Protocol: finding a chosen ionisation energy within a set of films with (010) faces

This experiment searches 9 films with (010) faces for an ionisation energy of 6.1 eV, allowing 0.1 eV either way. Each candidate is calculated separately with PBE+D3, using SIESTA. Before these calculations, the crystal structures had been relaxed with PBEsol. For each candidate, the table lists the band gap obtained in earlier calculations.

| candidate | crystal structure | film | band gap (eV) |
|---|---|---|---|
| Rb2S(010) | Pnma | 7.6 Å | 1.62 |
| Al2GaInSb4(010) | Cm | 4.4 Å | 1.30 |
| SbPO4(010) | P2_1/m | 10.9 Å | 3.47 |
| Ga2InSb2P(010) | Imm2 | 8.6 Å | 0.20 |
| LaBO3(010) | Pnma | 7.6 Å | 3.65 |
| Na2Ag3Cl5(010) | C2/m | 3.9 Å | 2.98 |
| MgGeN2(010) | Pna2_1 | 10.0 Å | 2.23 |
| Ga5InP6(010) | Cm | 17.5 Å | 1.03 |
| Li2ZnGeO4(010) | C2/m | 4.4 Å | 1.62 |

A guide for the search comes from earlier results for films with (010) faces. Within this group, a larger band gap mostly goes with a higher ionisation energy.

Starting with Ga2InSb2P(010), the calculated ionisation energy is 4.3 eV.

Since the value is too low, the next crystal should have a larger band gap. The choice is Rb2S(010), at 1.62 eV, and it yields 2.2 eV.

Rb2S(010) takes the value further from the target, not closer, which shows that the band gap is only part of the picture. The search carries on. Because the last result falls short of the target, LaBO3(010) is taken next for its larger band gap of 3.65 eV. Its result is 6.1 eV.

The deviation is within the tolerance. The crystal sought has therefore been found after three runs.